To find a change in volume per atom of 3.96 % within 0.10 % among 12 bismuth-doped crystals that contain sulfur, we calculated the candidates one at a time with MACE-MPA-0+D3(BJ) in MACE.

Earlier calculations give the distance to the site's neighbours of each candidate, listed below.

\begin{tabular}{lrrr}
\hline
candidate & crystal structure & defect & mean distance to neighbours (Å) \\
\hline
ZnPS3 & C2/m & Bi-doped, cell of 30 atoms & 2.65 \\
WMoSe2S2 & P-6m2 & Bi-doped, cell of 24 atoms & 2.67 \\
ZrHfSnS6 & P3m1 & Bi-doped, cell of 36 atoms & 2.70 \\
PtSnS4 & P3m1 & Bi-doped, cell of 36 atoms & 2.73 \\
Mo4Se3S5 & P3m1 & Bi-doped, cell of 36 atoms & 2.83 \\
SnSeS & P-3m1 & Bi-doped, −0.8\% biaxial strain in the (0001) plane, cell of 24 atoms & 3.01 \\
Mo2TeSe2S & P3m1 & Bi-doped, cell of 24 atoms & 2.92 \\
Zn3CdS4 & P-43m & Bi-doped, cell of 32 atoms & 2.69 \\
Ga4Te3S & P3m1 & Bi-doped, cell of 32 atoms & 2.71 \\
PtSnSeS3 & P3m1 & Bi-doped, −0.8\% biaxial strain in the (0001) plane, cell of 24 atoms & 3.03 \\
Mo4SeS7 & Pm & Bi-doped, cell of 24 atoms & 2.64 \\
Zn2CdHgSe2S2 & Pm & Bi-doped, cell of 32 atoms & 2.76 \\
\hline
\end{tabular}

The choice is guided by earlier results for bismuth-doped crystals that contain sulfur, where the change in volume per atom is mostly smaller when the distance to the site's neighbours is larger. We start with Bi-doped Zn2CdHgSe2S2, which gives 0.48 %. Too low. We move to a smaller distance to the site's neighbours and try Bi-doped ZnPS3 (2.65 Å), which gives 6.71 %. From the last two results, a straight line suggests a distance to the site's neighbours of roughly 2.70 Å. We try Bi-doped ZrHfSnS6 (2.70 Å), the nearest remaining, and get 1.78 %. A linear estimate from the last two results points to a distance to the site's neighbours of about 2.68 Å. The closest remaining candidate is Bi-doped Zn3CdS4, at 2.69 Å, and it gives 1.21 %. That went the wrong way: Bi-doped Zn3CdS4 is further from the target, which shows that the distance to the site's neighbours doesn't decide everything. We carry on. Since that is too low, we pick Bi-doped WMoSe2S2, whose distance to the site's neighbours is smaller at 2.67 Å. Its result is 4.01 %. This crystal is the one we were after, and the search ends.